At what share of W replaced by Nb does the density of states near the Fermi level of W2SeS3 (single layer) reach 0.567 states/eV per atom, within 0.030 states/eV per atom? Calculations with GFN1-xTB in tblite were used to find out. Bear in mind that we can only look at 25, 50, 75 and 100 %, since those are the settings for which runs can be done here.

At 100 %, the starting point, the result is 0.938 states/eV per atom. The first run sat at one end of the available settings and its value came out too high. That leaves only the settings on one side, so the next run uses 75 %, which gives 0.739 states/eV per atom. A straight line through the last two runs reaches the target at about 53 %. The nearest available setting is 50 %, which gives 0.573 states/eV per atom. That is close enough to the target of 0.567 states/eV per atom, and the search ends.